Which of 9 crystals of space group Cc has a minimum direct gap of 3.436 eV, within 0.200 eV? The minimum direct gap is calculated with PBE0@PBE in GPAW, one candidate at a time. The geometries come from an earlier relaxation with PBE. Already available for all candidates is the mean atomic mass:

```
candidate  mean atomic mass (u)
In2PbO4                      72
InP3O9                       27
GeO2                         35
In2Se3                       93
SnO2                         50
AlGa2N3                      35
B3SbP2                       36
SiO2                         20
NaHgAsS3                     66
```

Earlier results show a pattern for crystals of space group Cc. Those with a higher mean atomic mass mostly have a smaller minimum direct gap, which guides the next pick.

First: GeO2, with a minimum direct gap of 5.792 eV. Too high. Next comes NaHgAsS3, with a higher mean atomic mass of 66 u, giving 3.406 eV. That matches the target of 3.436 eV, so this is the crystal sought. The search ends after two runs.